The task is to find, among 11 films that contain oxygen, a crystal whose ionisation energy is 5.3 eV, within 0.1 eV. Each candidate is calculated in turn with r2SCAN as implemented in VASP. The geometries were taken from a preceding relaxation with PBEsol. Earlier calculations provide the band gap for every candidate. These values are collected below.

| candidate | crystal structure | film | band gap (eV) |
|---|---|---|---|
| ZrSiO4(100) | I-4m2 | 3.7 Å | 4.34 |
| Mg2ZnO3(001) | I4/mmm | 6.3 Å | 2.73 |
| Li2CdSiO4(100) | C2/m | 19.2 Å | 2.29 |
| ZrO2(100) | – | 10 Å, O at the surface | 4.01 |
| Al3InO6(0001) | – | 9 Å, In at the surface | 2.52 |
| ZnO(001) | rock salt | 17.1 Å | 1.40 |
| TaNbO5(010) | P2_1/m | 7.7 Å | 2.82 |
| CaSb2O6(11-20) | P-31m | 7.9 Å | 2.18 |
| Ag2O(111) | – | 11 Å, O at the surface | 0.61 |
| Lu2Si2O7(110) | C2/m | 15.9 Å | 4.71 |
| SiGeO4(100) | Cmmm | 12.1 Å | 3.49 |

The choice of the next candidate follows a tendency seen in earlier results for films that contain oxygen, where a larger band gap mostly goes with a higher ionisation energy. A first calculation for TaNbO5(010) yields 6.8 eV. With the result above the target, we continue with ZnO(001), whose band gap is smaller at 1.40 eV. It gives 5.3 eV. No further crystals need to be examined, since this one meets the target within the tolerance.